Calculations with MACE-MPA-0 in MACE were run one candidate at a time to find which of 14 crystals that contain thallium had a volume per atom of 12.88 Å³, within 1.00 Å³.

For all candidates, the mean atomic mass was available in advance, as listed in the following table.

```
candidate         structure  mean atomic mass (u)
Na4Tl2SeC              R-3m                  74.0
Tl2CO                  P3m1                 109.2
Ba2TlPCl2             P-6m2                  96.8
Tl2ICl               P4/mmm                 142.8
Tl2SnCl6              Fm-3m                  82.2
Hf2TlSbO6              Amm2                  77.9
TlCl              rock salt                 119.9
InTlP2                  R3m                  95.3
MgTlH3     cubic perovskite                  46.3
CaTl              CsCl type                 122.2
LuTlTeSe                R3m                 146.5
Tl3I2Br               P-6m2                 157.8
VTl2CS                P-6m2                 100.8
TlAgTe                 Pnma                 146.6
```

We used a trend seen in earlier results for crystals that contain thallium: a higher mean atomic mass mostly went with a larger volume per atom. We started with Na4Tl2SeC, which gave 24.65 Å³. That was too high, so a crystal with a lower mean atomic mass came next: MgTlH3, whose mean atomic mass was 46.3 u. It gave 13.00 Å³. This was the crystal in question, found after two runs.